Which of 10 films with (100) faces that contain silicon has a work function of 4.90 eV within 0.02 eV? Work function is calculated one candidate at a time with LDA in the unnamed code.

Earlier calculations give the mean nearest-neighbour distance of each candidate:

| candidate | crystal structure | film | mean nearest-neighbour distance (Å) |
|---|---|---|---|
| Si2Pb3C(100) | I-4m2 | 4.1 Å | 2.3992 |
| Si2Ge3C(100) | Imm2 | 5.5 Å | 2.0443 |
| Ni4Si2GeSn(100) | – | 9 Å, Sn at the surface | 2.3109 |
| WMoSi4(100) | Cmmm | 9.0 Å | 2.5108 |
| NiPtSiGe(100) | P2_1 | 10.8 Å | 2.3222 |
| Ti2Ta3WSi6(100) | – | 10 Å, W at the surface | 2.5069 |
| Ni2SiGe(100) | P2_1 | 9.1 Å | 2.3049 |
| Ni4PdSi2Ge(100) | – | 9 Å, Pd at the surface | 2.2773 |
| Ni4PtSi2Ge(100) | – | 9 Å, Pt at the surface | 2.2837 |
| ZrTi2Ta3Si6(100) | – | 10 Å, Zr at the surface | 2.5531 |

For films with (100) faces that contain silicon, earlier results link a larger mean nearest-neighbour distance mostly to a smaller work function. The choice of candidates follows this. Ti2Ta3WSi6(100) first. Its work function comes out as 4.55 eV. Since the target is undershot, the next candidate is Si2Pb3C(100), whose mean nearest-neighbour distance is smaller at 2.3992 Å, and it returns 4.68 eV. By a straight line through the last two results, the target lies near a mean nearest-neighbour distance of 2.2169 Å. Ni4PdSi2Ge(100), at 2.2773 Å, comes nearest and gives 5.10 eV. A straight line through the last two results puts the target at a mean nearest-neighbour distance of about 2.3353 Å. Nearest among those left is NiPtSiGe(100) (2.3222 Å), giving 5.02 eV. After four runs, the search stops without a result. Its rule and the values found so far call for a mean nearest-neighbour distance between 2.3222 Å and 2.3992 Å, and no candidate left to try lies in that range. The closest value, 5.02 eV, belongs to NiPtSiGe(100).